## Finding the biaxial strain in the (100) plane that gives HfNb7C2N6 (Pmm2) a target volume per atom

The aim is to find the biaxial strain in the (100) plane that brings the volume per atom of HfNb7C2N6 (Pmm2) to 10.74 Å³, within 0.04 Å³. Each run is a PET-OMat-S calculation in UPET. For reference, the available settings are -3.6, -2.4, -1.2 and 0 %, and no others.

The search starts at 0 %, with a result of 11.24 Å³.

It is known that stretching a crystal usually gives it more volume. With the current value too high, the next setting to try is −1.2 %, which yields 11.03 Å³.

A linear estimate based on the two most recent runs points to about −2.9 %. Running at the nearest setting, −2.4 %, gives 10.83 Å³.

Continuing in the same direction, the next run is at −3.6 %, with a result of 10.62 Å³.

The search stops here with no setting found. The target of 10.74 Å³ falls between the results for the neighbouring settings −3.6 % and −2.4 %, but both miss the tolerance. The closest result is 10.83 Å³, for −2.4 %. Between them, a straight line reaches the target at about −2.9 %.

Below, the runs described in this text are set out in the order they were done.

```
strain (%)  volume per atom (Å³)
0                          11.24
−1.2                       11.03
−2.4                       10.83
−3.6                       10.62
```